Calculations with PBE in CP2K 2026.2 are used to find, among 10 crystals of space group Cmmm, one whose formation energy equals -3.27 eV/atom within 0.10 eV/atom. One candidate is calculated at a time. The table below lists, for each candidate, the mean nearest-neighbour distance obtained in earlier calculations.

| candidate | mean nearest-neighbour distance (Å) |
|---|---|
| TiNbGe2 | 2.63 |
| Al4CuAg | 2.56 |
| HfTiCo4Ge4 | 2.43 |
| Ba2SrHf3O9 | 2.25 |
| Ta2O5 | 1.93 |
| V2O5 | 1.82 |
| BaSrZr2O6 | 2.26 |
| W2MoS8O | 2.29 |
| InSbSe2O2 | 2.33 |
| Nb2O5 | 1.95 |

Earlier results for crystals of space group Cmmm show that those with a larger mean nearest-neighbour distance mostly have a higher formation energy. This guides the choice of the next candidate.

The first calculation, for Ba2SrHf3O9, yields -3.43 eV/atom. This result is too low. A crystal with a larger mean nearest-neighbour distance is therefore next. This is W2MoS8O, with a mean nearest-neighbour distance of 2.29 Å. It gives -0.13 eV/atom. As the result exceeds the target, the next candidate should have a smaller mean nearest-neighbour distance. BaSrZr2O6, with 2.26 Å, yields -3.28 eV/atom. With this result the target of -3.27 eV/atom is met within the tolerance, and this crystal is therefore the answer.